Calculations with MS1 in VASP 6.6.1 were made, one candidate at a time, to find which of 10 crystals of two elements had a density of 9.2 g/cm³ within 0.3 g/cm³. Known values of the mean atomic mass for the candidates were as follows:

| candidate | structure | mean atomic mass (u) |
|---|---|---|
| MgSe | zinc blende | 52 |
| FeNi | P4/mmm | 57 |
| MoP | WC type | 63 |
| Al5Mo | R-3c | 38 |
| InAs | zinc blende | 95 |
| Hf3Ga2 | P4/mbm | 135 |
| Y2O3 | P-3m1 | 45 |
| InP | zinc blende | 73 |
| GaPd | CsCl type | 88 |
| PtRh2 | Immm | 134 |

Among crystals of two elements, earlier results had shown that the density was mostly higher where the mean atomic mass was higher. The candidates were picked with this in mind.

First, Al5Mo was calculated: 4.2 g/cm³. The result was too low. Next came GaPd, with a higher mean atomic mass of 88 u, which gave 10.2 g/cm³. A straight line through the last two results put the target at a mean atomic mass of about 80 u. Of the candidates left, InP came nearest, at 73 u, and gave 4.6 g/cm³. No untried candidate was found with a mean atomic mass between 73 u and 88 u, the range in which the results and the search rule placed the wanted crystal. The nearest value recorded was 10.2 g/cm³, for GaPd. The search was closed at that point.